The task is to find which of 15 antimony-doped crystals has a substitution energy of -1.30 eV, within 0.20 eV. The substitution energy is calculated for one candidate at a time, with PET-OMat-S+D3(BJ) in UPET.

Earlier calculations supply the change in volume per atom. The table gives it for every candidate.

| candidate | crystal structure | defect | change in volume (%) |
|---|---|---|---|
| ZrHf2Se4S2 | P3m1 | Sb-doped, cell of 36 atoms | 0.283 |
| MgZnSiGeO6 | R3 | Sb-doped, cell of 40 atoms | 4.539 |
| Mo2TeS3 | P3m1 | Sb-doped, cell of 24 atoms | -0.141 |
| In4Te2SeS | P3m1 | Sb-doped, cell of 32 atoms | 2.093 |
| MgCdSn2O6 | R3 | Sb-doped, cell of 40 atoms | 0.849 |
| MgTe | wurtzite | Sb-doped, cell of 36 atoms | 0.324 |
| TiSnSeS3 | P3m1 | Sb-doped, cell of 24 atoms | 0.273 |
| WMo3Se3S5 | Cm | Sb-doped, cell of 24 atoms | 3.306 |
| SiPbC2 | R3m | Sb-doped, −1% biaxial strain in the (0001) plane, cell of 28 atoms | -0.635 |
| MoSe2 | P6_3/mmc | Sb-doped, +3% biaxial strain in the (0001) plane, cell of 24 atoms | 0.528 |
| WMoSe3S | P3m1 | Sb-doped, cell of 36 atoms | 2.212 |
| SiGe5N8 | Pm | Sb-doped, cell of 28 atoms | 2.469 |
| W4TeSe7 | P3m1 | Sb-doped, cell of 48 atoms | 0.612 |
| KLaTi2O6 | P4/mmm | Sb-doped, cell of 40 atoms | 1.276 |
| Cs2SiF6 | Fm-3m | Sb-doped, cell of 36 atoms | 3.020 |

Earlier results for antimony-doped crystals show a trend. Those with a larger change in volume per atom mostly have a higher substitution energy. This guides the choice. The rule applies only to antimony-doped crystals. First candidate: Sb-doped SiGe5N8. The calculation gives 3.09 eV. The result is too high. Next comes Sb-doped Mo2TeS3, with a smaller change in volume per atom of -0.141 %. Its value is 0.51 eV. That is too high. The next candidate has a smaller change in volume per atom. It is Sb-doped SiPbC2, with a change in volume per atom of -0.635 %. It gives -1.21 eV. That is the crystal looked for. No further candidates are needed.